### Ag2S (Cmcm) and its transverse strain: a scan of strain along [100] under uniaxial stress

To find the strain along [100] under uniaxial stress giving Ag2S (Cmcm) a transverse strain of 3.22 % (tolerance 0.30 %), a series of PBEsol calculations was carried out in VASP 6.6.1. The settings open to calculation are limited to -3, -1.5, +1.5 and +3 %.

The first run, at +3 %, gives −2.07 %.

At this stage the result is too low. It is known that a crystal that is stretched in one direction usually shrinks across it, so the search moved to −1.5 %, which gave 1.49 %.

A straight line through the last two runs reaches the target at about −3.7 %. The nearest available setting is −3 %, which gives 3.11 %.

With 3.11 % at −3 %, the target of 3.22 % is reached. In total, three runs were made.